**Biaxial strain in the (0001) plane as a means to set the density of Ti4CN3 (R-3m)**

The question is at which biaxial strain in the (0001) plane the density of Ti4CN3 (R-3m) reaches 5.760 g/cm³, within 0.020 g/cm³. Calculations with GFN1-xTB in tblite 0.8.0 answer it. The calculations cover only the settings -4.5, -3, -1.5 and 0 %.

The search starts at -1.5 %. This gives 5.542 g/cm³.

So far the value is too low. It is known that stretching a crystal usually lowers its density. The search therefore moves to -3 %, which gives 5.642 g/cm³.

A straight line through the last two runs reaches the target at about -4.8 %. The nearest setting available is -4.5 %. It gives 5.746 g/cm³.

That is within the tolerance, so no further run is needed.